This search looked for a crystal among 13 crystals that contain cadmium whose effective electron mass was 0.26 mₑ to within 0.01 mₑ. Each candidate was calculated separately with r2SCAN in VASP 6.6.1. The following values of band gap, one per candidate, came from earlier calculations.

```
candidate,band gap (eV)
ScCdS2Cl (P2/m),1.58
MgAl4CdO8 (F-43m),4.33
Mg6ZnCdS8 (P-1),2.21
Cd4TeSeS2 (Cm),0.87
AlGaCdS4 (I-4),2.99
ZnCd3HgTe4Se (C222),0.74
HfCd2Cu4SnS8 (Amm2),0.73
Ga3InCd2S8 (C2),1.53
Zn3CdSeS3 (P3m1),1.98
Cd3WN4 (Pmn2_1),1.50
MgZnCd2Se4 (P1),1.56
Cd4SiGe3As4P4 (P1),0.86
Cd4TeSeS2 (I-4),1.18
```

Among crystals that contain cadmium, a larger band gap had mostly gone with a larger effective electron mass in earlier results, and the choice was guided by this. The first calculation, for Cd4TeSeS2 (I-4), gave 0.11 mₑ. To bring the value up toward the target, Zn3CdSeS3 was taken next for its larger band gap of 1.98 eV. The result was 0.17 mₑ. A straight line through the last two results put the target at a band gap of about 3.18 eV. Of the remaining candidates, AlGaCdS4 came nearest, with 2.99 eV, and it gave 0.26 mₑ. This crystal was accepted as the one sought, which ended the search.